**Searching crystals that contain copper for a target maximum zone-centre phonon frequency without LO shift**

Among 11 crystals that contain copper, the aim is to find one with a maximum zone-centre phonon frequency without LO shift of 700.06 cm⁻¹, within 10.00 cm⁻¹, by calculating the maximum zone-centre phonon frequency without LO shift with PET-OMAD-S in UPET for one candidate after another.

Listed below is the mean nearest-neighbour distance of each candidate, taken from earlier calculations.

| candidate | structure | mean nearest-neighbour distance (Å) |
|---|---|---|
| ZnCu2GeS4 | I-42m | 2.2660 |
| TlCuTe2 | I-42d | 2.6385 |
| AlCuRu | half-Heusler | 2.4269 |
| Cu2O | R-3m | 1.8182 |
| GaCu7 | P2/m | 2.5194 |
| Na2Cu2TeSe | P4mm | 2.7171 |
| TiGaCu2 | Heusler | 2.5719 |
| HfCu | Cm | 2.6039 |
| AlCuS2 | I-42d | 2.2690 |
| SrCuP | P6_3/mmc | 2.6141 |
| InCuAu | half-Heusler | 2.6749 |

Among crystals that contain copper, a larger mean nearest-neighbour distance has mostly gone with a lower maximum zone-centre phonon frequency without LO shift in earlier results, and this guides the search.

For TlCuTe2, the first candidate, the result is 185.12 cm⁻¹. That is too low, so a crystal with a smaller mean nearest-neighbour distance comes next: Cu2O, whose mean nearest-neighbour distance is 1.8182 Å. It gives 704.91 cm⁻¹. The crystal thus meets the target within the tolerance, and the search ended.